### Finding the biaxial strain in the (001) plane that gives CaSe (rock salt) a chosen Debye temperature

The question now is at which biaxial strain in the (001) plane the Debye temperature of CaSe (rock salt) reaches 342.85 K, to within 1.00 K. I answer it with PBEsol calculations in Quantum ESPRESSO. Runs are possible at -1.2, 0, +1.2 and +2.4 %, and at no other settings.

At +2.4 % I obtain 321.84 K.
My first run used a setting at one end of the range, and the value came out too low. That leaves settings on one side only, so I try +1.2 % next, which gives 329.13 K.
If the value changed linearly, the target would be reached at about -1.1 %. The closest available setting is -1.2 %. It gives 342.55 K.
This is close enough to the target of 342.85 K, and the search ends after three runs.

The next table gathers the runs described so far, listed in the order I ran them.

| strain (%) | elastic Debye temperature (K) |
|---|---|
| 2.4 | 321.84 |
| 1.2 | 329.13 |
| -1.2 | 342.55 |